The question is at which pressure the volume per atom of TiTaGaO6 (P4_2nm) reaches 10.61 Å³, within 0.02 Å³. I answered it with PBEsol calculations in SIESTA. The settings available to me are 0, 2.5, 5 and 7.5 GPa, and nothing in between.

I started at 0 GPa. That gives 10.74 Å³. Right now the value is too high. Since pressure lowers the volume per atom, I moved to 5 GPa. The value there is 10.51 Å³. A linear estimate through the last two runs points to about 2.8 GPa. 2.5 GPa is the nearest setting available, and it gives 10.62 Å³. This one is within the tolerance. The search is finished.